# Screening crystals that contain indium by bulk modulus

Here the goal is a bulk modulus of 174 GPa, to within 4 GPa, among 9 crystals that contain indium. I did the calculations one by one with PBE in VASP 6.6.1.

Here is the formation energy for each candidate, taken from earlier calculations:

| candidate | structure | formation energy (eV/atom) |
|---|---|---|
| InCuSeS | Cc | −0.4622 |
| ScAlIn2O4 | P-3m1 | −2.2511 |
| LiInO | P4/mmm | −1.1225 |
| AlInCu2Se4 | P-3m1 | −0.3634 |
| ScAl2InO6 | R3 | −2.6980 |
| Al3InSb2As2 | Pmm2 | −0.2491 |
| GaIn3Sb4 | Cm | −0.1193 |
| Ga2In3As2P3 | Imm2 | −0.2683 |
| AlIn3O6 | R3 | −1.8787 |

For crystals that contain indium, earlier results show that those with a higher formation energy mostly have a lower bulk modulus, so I used that to guide the choice.

1. For InCuSeS, my first candidate, the bulk modulus is 58 GPa.
2. To bring the value up, ScAl2InO6 is chosen for its lower formation energy (−2.6980 eV/atom). Result: 173 GPa.

So this crystal is the answer, after two runs.